# Sifting through crystals with the fluorite structure in pursuit of a given lattice parameter a

Among 10 crystals with the fluorite structure, is there one whose lattice parameter a comes to 4.79 Å, within 0.07 Å? The lattice parameter a of each candidate is worked out in turn, using MS2 in VASP. For every candidate, the mean atomic mass is known in advance:

```
candidate	mean atomic mass (u)
CdF2	50.14
ScH2	15.66
LaH2	46.98
CeO2	57.37
AuSn2	144.80
YH2	30.31
PtSn2	144.17
SrCl2	52.84
TiO2	26.62
AgSn2	115.10
```

For crystals with the fluorite structure, past results indicate that the mean atomic mass and the lattice parameter a tend to rise together. A higher mean atomic mass therefore points to a larger lattice parameter a, which informs the next choice.

The first candidate is YH2, with a lattice parameter a of 5.19 Å.

Too high, so we turn to a lower mean atomic mass, choosing ScH2 (15.66 u), which gives 4.76 Å.

That settles it: this is the crystal that meets the target of 4.79 Å.